The electron affinity of NaNO2 (Imm2) should reach 3.207 eV, within 0.010 eV. The thickness of a film with (110) faces needed for this is found from r2SCAN calculations in VASP 6.6.1. Calculations are available only at the following settings: 6.1, 9.1, 12.1 and 15.2 Å.

The first run, at 15.2 Å, gives 3.230 eV. Because the first setting lay at the limit of the range and the value came out too high, only one side is left to search. The run at 12.1 Å gives 3.202 eV. The value falls inside the tolerance around the target, 3.207 eV, and the search ends.